At which strain along [0001] under uniaxial stress does the density of Hf3Nb3Al2C4 (P-3m1) reach 8.74 g/cm³, within 0.01 g/cm³? We answer this with PBE calculations in GPAW. The choice is restricted to the settings -1.5, -0.75, 0, +0.75 and +1.5 %, since runs are possible at these values only.

A first calculation at 0 % yields 8.78 g/cm³. So far the value is too high. Since stretching a crystal usually lowers its density, the next run moves to the side that this points to, with +1.5 %, and gives 8.70 g/cm³. A straight line through the last two runs reaches the target at about +0.75 %. The nearest available setting is +0.75 %, which gives 8.74 g/cm³. This meets the tolerance, and the search ends here, having taken three runs in total.

For reference, every run described above is collected in the following table, in the order it was carried out.

| strain (%) | density (g/cm³) |
|---|---|
| 0 | 8.78 |
| 1.5 | 8.70 |
| 0.75 | 8.74 |